The aim is to find the pressure at which the minimum direct gap of Rb3SbBr6 (Fm-3m) reaches 2.683 eV, within 0.010 eV. Calculations with PBEsol+D3(BJ) in GPAW 26.7.0 answer this. The crystal structures were relaxed beforehand with r2SCAN. Only the settings 0, 1.5, 3 and 6 GPa were available for the runs.

Run one is at 0 GPa, with a result of 2.772 eV. Since the first setting lies at one end of the range, a result that is too high leaves only one side open. The search moves to 3 GPa. This run gives 2.680 eV. This is close enough to the target value of 2.683 eV. The search therefore ends. By interpolation, the setting for exactly 2.683 eV is about 2.90 GPa.